Screening crystals that contain arsenic for a target lattice thermal conductivity at 300 K

The search looked for a lattice thermal conductivity at 300 K of 253.10 W/(m K), within 2.00 W/(m K), among 15 crystals that contain arsenic. Each candidate was calculated in turn in UPET at the PET-OMat-S level. Below, each candidate is listed with its Debye temperature, taken from earlier calculations.

```json
[
  {"candidate": "AlGaInAs3", "structure": "P3m1", "elastic Debye temperature (K)": 291.8},
  {"candidate": "Al2InAsP2", "structure": "I-4m2", "elastic Debye temperature (K)": 377.1},
  {"candidate": "B2SbAs", "structure": "P-4m2", "elastic Debye temperature (K)": 527.7},
  {"candidate": "AlGaBAs3", "structure": "P3m1", "elastic Debye temperature (K)": 384.5},
  {"candidate": "Al7As6P", "structure": "R3m", "elastic Debye temperature (K)": 400.6},
  {"candidate": "AlIn5As3P3", "structure": "P3m1", "elastic Debye temperature (K)": 277.8},
  {"candidate": "Al4CdAs4Te", "structure": "R3m", "elastic Debye temperature (K)": 305.7},
  {"candidate": "SrMg2AsP", "structure": "P3m1", "elastic Debye temperature (K)": 380.0},
  {"candidate": "In4SbAs2P", "structure": "R3m", "elastic Debye temperature (K)": 220.7},
  {"candidate": "AlIn2BiAs2", "structure": "Cm", "elastic Debye temperature (K)": 208.9},
  {"candidate": "CaMg2As2", "structure": "P-3m1", "elastic Debye temperature (K)": 372.2},
  {"candidate": "Al4AsP3", "structure": "P3m1", "elastic Debye temperature (K)": 486.0},
  {"candidate": "Al4As3P", "structure": "R3m", "elastic Debye temperature (K)": 410.3},
  {"candidate": "AlGa2AsP2", "structure": "Imm2", "elastic Debye temperature (K)": 404.6},
  {"candidate": "Ga6AsN5", "structure": "P31m", "elastic Debye temperature (K)": 529.5}
]
```

For crystals that contain arsenic, earlier results indicated that the lattice thermal conductivity at 300 K was mostly higher where the Debye temperature was higher. This rule guided the search. First, AlGaInAs3 was taken, giving a lattice thermal conductivity at 300 K of 15.74 W/(m K). The value lay below the target, so B2SbAs, with a higher Debye temperature (527.7 K), followed. It gave 252.75 W/(m K). This crystal matched the target of 253.10 W/(m K), and the search was ended after two runs.